The task is to find the biaxial strain in the (001) plane at which the density of Cu2SiS3 (Cmc2_1) reaches 4.098 g/cm³, within 0.009 g/cm³. r2SCAN calculations in the unnamed code provide the answer. The setup permits calculations at -3, -2, -1 and 0 % and at no other settings.

A first calculation at 0 % returns 3.987 g/cm³.

The current result is too low, and stretching a crystal usually lowers its density. The search therefore tries -2 % next and obtains 4.102 g/cm³.

That meets the target of 4.098 g/cm³ within the tolerance, and the search stops.